## Selecting from crystals of space group Cmcm by effective electron mass

Among 8 crystals of space group Cmcm, one with an effective electron mass of 0.38 mₑ within 0.05 mₑ is sought. LDA calculations in CP2K, one candidate at a time. From previous calculations, the candidates have the following band gaps:

```
candidate  band gap (eV)
CuBiSCl2             0.5
ZrAl2O5              4.7
CaSO4                6.0
InI                  0.8
InCl                 0.5
Sn3SO6               2.3
TiAl2O5              3.0
Ge3SO6               2.6
```

Previous results for crystals of space group Cmcm mostly pair a larger band gap with a larger effective electron mass, and candidates are chosen accordingly.

For Sn3SO6, the first candidate, effective electron mass is 0.72 mₑ. Above the target, so a smaller band gap is tried next. CuBiSCl2, at 0.5 eV, gives 0.38 mₑ. Match found after two runs: this crystal meets 0.38 mₑ within tolerance.